Problem: find a crystal among 9 films that contain niobium with a surface energy of 3.17 J/m², within 0.07 J/m². Method: calculate the surface energy with PBEsol in CP2K 2026.2, candidate by candidate. The table below lists the mean nearest-neighbour distance of every candidate, taken from earlier calculations.

| candidate | crystal structure | film | mean nearest-neighbour distance (Å) |
|---|---|---|---|
| NbVCO(11-20) | R3m | 4.6 Å | 2.01 |
| Nb2CN(11-20) | P-3m1 | 10.5 Å | 2.14 |
| NbN(11-20) | WC type | 8.9 Å | 2.15 |
| TaNbRu2(110) | P4/mmm | 4.3 Å | 2.60 |
| NbNO(110) | I4_1md | 7.0 Å | 1.89 |
| Ta2NbC3(001) | Immm | 4.8 Å | 2.17 |
| TiNbC2(110) | P4/mmm | 8.8 Å | 2.12 |
| NbFeSb(110) | half-Heusler | 8.3 Å | 2.44 |
| LaNbO4(001) | I4_1/a | 11.7 Å | 1.96 |

Earlier results for films that contain niobium show that those with a larger mean nearest-neighbour distance mostly have a higher surface energy. This guides the choice.

For the first candidate, Ta2NbC3(001), the calculation gives 3.97 J/m². Too high. A smaller mean nearest-neighbour distance should help, so the next candidate is LaNbO4(001), with a mean nearest-neighbour distance of 1.96 Å. It gives 0.76 J/m². From a straight line through the two latest results, we expect the target near a mean nearest-neighbour distance of 2.12 Å. The nearest remaining candidate is TiNbC2(110), with 2.12 Å, which gives 1.74 J/m². This is too low, so the next candidate should have a larger mean nearest-neighbour distance: NbN(11-20), with 2.15 Å. It gives 3.21 J/m². This is the crystal we were looking for, so the search ends here.